This memo records a search for the pressure at which ScS (rock salt) reaches a density of 3.82 g/cm³, give or take 0.01 g/cm³. All runs use PBEsol in the unnamed code. For this check, calculations are possible at 0, 2, 4 and 8 GPa only, and I cannot add intermediate settings.

The first run, at 0 GPa, gives 3.75 g/cm³.

The value so far is too low. Since pressure raises the density, I moved to 2 GPa, which gave 3.82 g/cm³.

That is within tolerance, so I stopped there.